## AlRu (CsCl type): finding the strain along [110] under uniaxial stress that gives a chosen transverse strain

This search looks for the strain along [110] under uniaxial stress that brings the transverse strain of AlRu (CsCl type) to 0.699 %, with a tolerance of 0.060 %, using r2SCAN calculations run in the unnamed plane-wave code. The calculations are restricted to the following settings: -2.4, -1.2, +1.2 and +2.4 %.

At +1.2 %, the starting point, the result is −0.306 %. With the value too low, the choice of the next setting follows from the fact that a crystal that is stretched in one direction usually shrinks across it. Accordingly, −1.2 % is tried next, and it yields 0.324 %. Based on a linear estimate through the last two runs, the target should lie at about −2.6 %. At −2.4 %, the nearest available setting, the result is 0.668 %. Since this matches the target of 0.699 % within the tolerance, no further runs are needed.